Which of 13 crystals that contain platinum has a band gap of 1.204 eV, within 0.060 eV? The band gap was calculated for one candidate at a time with r2SCAN+D3(BJ) in the unnamed code. For each candidate, the mean nearest-neighbour distance has already been calculated. These values are collected below.

```
candidate      structure  mean nearest-neighbour distance (Å)
Pt2Te2SeS           P3m1                               2.5814
VPtSe3S             P3m1                               2.4679
HfPtSe3S            P3m1                               2.5450
PtMoTe2Se2          P3m1                               2.6036
PtSnS4              P2/m                               2.4225
PtTeSe             P-3m1                               2.6128
Pt2Sn3S10           C2/m                               2.4661
PtH12C12N2Cl4        P-1                               1.2946
SrPtTeO6            P312                               2.0130
PtSnSe2S2           P2/m                               2.4686
PtSe2          CdI2 type                               2.5131
TiPtSe3S            P3m1                               2.4891
HfPtS4              C2/m                               2.4380
```

For crystals that contain platinum, earlier results indicate that the band gap is mostly smaller where the mean nearest-neighbour distance is larger. The choice of candidates follows this tendency.

1. For PtTeSe, the first candidate, the calculated band gap is 0.000 eV.
2. To raise the result, a candidate with a smaller mean nearest-neighbour distance is needed. SrPtTeO6, at 2.0130 Å, gives 2.739 eV.
3. Linear estimate from the last two points: target at a mean nearest-neighbour distance of about 2.3491 Å. Closest remaining candidate: PtSnS4, at 2.4225 Å. Result: 1.220 eV.

This is the crystal that was looked for, and the search concludes after three runs.